The aim is to find the pressure at which LiNbSe2 (P6_3/mmc) has a shortest interatomic distance of 2.456 Å, to within 0.040 Å. Calculations use PBE in the unnamed code. Calculations can be done at -1, 0, 3, 7, 30, 50, 75 and 100 GPa only.

At 0 GPa, the first run gives 2.631 Å.

So far the value is too high. We know that pressure usually brings the atoms closer together. The search therefore moves to 50 GPa and obtains 2.265 Å.

A linear estimate from the last two runs puts the target near 23.9 GPa. We run at 30 GPa, the closest setting, and get 2.360 Å.

A straight line through the last two runs reaches the target at about 9.8 GPa. The nearest available setting is 7 GPa. It gives 2.559 Å.

The results for 7 GPa and 30 GPa lie on either side of 2.456 Å. The two settings are neighbours, and both results miss the tolerance. 30 GPa is the closest, with 2.360 Å. A straight line between the results reaches the target at roughly 18.9 GPa.